For Ni3Cu3Sn2 (Pm), which shear strain between [010] and [001] gives a mean nearest-neighbour distance of 2.555 Å? A result within 0.001 Å counts. We find out with PBEsol in the unnamed code. Keep the available settings in mind. They are 0, +1.5, +3 and +4.5 %, and nothing in between.

At 0 %, the first run gives 2.559 Å.

The first run sat at one end of the settings, and the value was too high. There is nowhere to go but the other way. So the next run uses +1.5 %, which gives 2.555 Å.

That is within the tolerance, so the search stops here.